Which biaxial strain in the (001) plane puts the mean nearest-neighbour distance of CuSnO2 (P4mm) at 1.989 Å, within 0.003 Å? Calculations with PBE+D3(BJ) in the unnamed plane-wave code settle it. Runs are only available at -3.6, -2.4, -1.2 and 0 %.

Starting at 0 %: 2.025 Å.

So far the result is too high. Because stretching a crystal usually moves its atoms apart, the setting moves to -2.4 %, which gives 1.995 Å.

Right direction, but not far enough, so next is -3.6 %: 1.981 Å.

So the search ends without a match. Between neighbouring settings -3.6 % and -2.4 % the result passes 1.989 Å, but neither is close enough. Best is -2.4 %, giving 1.995 Å. Interpolating linearly, 1.989 Å would be reached at about -2.9 %.

All runs, in the order they were made:

\begin{tabular}{lr}
\hline
strain (\%) & mean nearest-neighbour distance (Å) \\
\hline
0 & 2.025 \\
-2.4 & 1.995 \\
-3.6 & 1.981 \\
\hline
\end{tabular}